A crystal with an elastic constant C44 of 120.0 GPa, within 6.0 GPa, was sought among 9 crystals that contain vanadium. The elastic constant C44 was calculated for one candidate after another with PBE in VASP. The table below gives the volume per atom for each candidate, as obtained in earlier calculations.

| candidate | structure | volume per atom (Å³) |
|---|---|---|
| ScV2BrN2 | P-6m2 | 13.19 |
| VMoC2 | P4/mmm | 9.77 |
| Mg7V | Fm-3m | 21.61 |
| VWN2 | P-6m2 | 9.54 |
| TaVC | P3m1 | 12.53 |
| ZrVC2 | P4/mmm | 11.14 |
| TiVC2 | P4/mmm | 9.55 |
| NaLiV2O4 | P-3m1 | 9.01 |
| VMn | CsCl type | 11.85 |

For crystals that contain vanadium, a larger volume per atom has been found in earlier results to go mostly with a lower elastic constant C44. The choice was guided by this.

1. For TiVC2, the first candidate, the elastic constant C44 came out as 185.5 GPa.
2. To bring the result down, ScV2BrN2 was taken next, as its volume per atom of 13.19 Å³ is larger. It gave 32.0 GPa.
3. A linear estimate from the last two results places the target at a volume per atom of about 11.10 Å³. The nearest remaining candidate is ZrVC2, at 11.14 Å³, which gave 156.8 GPa.
4. From a straight line through the last two results, a volume per atom of about 11.74 Å³ would be needed. VMn, with 11.85 Å³, is the closest of those left and gave 90.9 GPa.

The search has been stopped without a match. From the results so far and the rule that guided the search, the wanted crystal should have a volume per atom between 11.14 Å³ and 11.85 Å³, but none of the untried candidates falls in that range. The closest result was that of VMn, with 90.9 GPa.